Target: a longitudinal speed of sound of 8.769 km/s, within 0.100 km/s. The candidates are 9 crystals that contain zirconium. We run HSE06 calculations in the unnamed code, one crystal after another. Earlier calculations cover the volume per atom of each candidate. The values are collected in this table.

```
candidate    structure  volume per atom (Å³)
ZrTi3Ni4Ge4      P-43m                 15.18
BaSrZrPdO6       F-43m                 13.21
Zr3Al3Cu2Pd      P-62m                 16.94
Zr3VC4            Cmmm                 11.80
Zr3WSi2           Fmm2                 17.63
ZrV3C4           Pm-3m                  9.77
Zr3Al3NiCu2      P-62m                 16.32
Zr2Ti2CuAg        P4mm                 18.32
ZrCuN2            P3m1                 11.95
```

The choice is guided by earlier results for crystals that contain zirconium. They show that a larger volume per atom mostly comes with a lower longitudinal speed of sound.

First up is ZrTi3Ni4Ge4, with a longitudinal speed of sound of 6.404 km/s. Below target. The next choice is ZrV3C4, with a smaller volume per atom of 9.77 Å³. Its result is 9.667 km/s. A straight line through the last two results puts the target at a volume per atom of about 11.26 Å³. Of the remaining candidates, Zr3VC4 comes nearest (11.80 Å³). It gives 8.810 km/s. The result is close enough to the target. So this crystal is the one we wanted.